For Ga3InS4 (P3m1), the question is which strain along [1-100] under uniaxial stress gives a volume per atom of 22.57 Å³ within 0.05 Å³. Each run is a MACE-MPA-0+D3(BJ) calculation in MACE 0.3.16. Calculations are available only at -3, -1.5, 0, +1.5 and +3 %.

First run: 0 %, giving 23.01 Å³. The current result is too high, and stretching a crystal usually gives it more volume. The search therefore moves to −1.5 %. This gives 22.79 Å³. Drawing a straight line through the last two runs puts the target near −3.0 %. The closest available setting is −3 %, which gives 22.59 Å³. The result meets the target of 22.57 Å³ within the tolerance. The search is complete.